### Finding the strain along [100] under uniaxial stress at which TaNb3Se8 (P2/m) reaches the wanted transverse strain

The task was to find, by calculation with PBEsol in the unnamed code, the strain along [100] under uniaxial stress at which TaNb3Se8 (P2/m) has a transverse strain of -0.19 % within 0.03 %. Keep in mind that we can run it at -1.5, -0.75, +0.75 and +1.5 %, and at no other setting.

The first run was at +1.5 %, with a result of -0.33 %. Up to now the value is too low. It is known that a crystal that is stretched in one direction usually shrinks across it. Following that, the search moves on to +0.75 %, where the result is -0.17 %. That meets the target within the tolerance, so there was no need to go further. In all, the search used two runs. Between the runs, an interpolation puts exactly -0.19 % at about +0.844 %.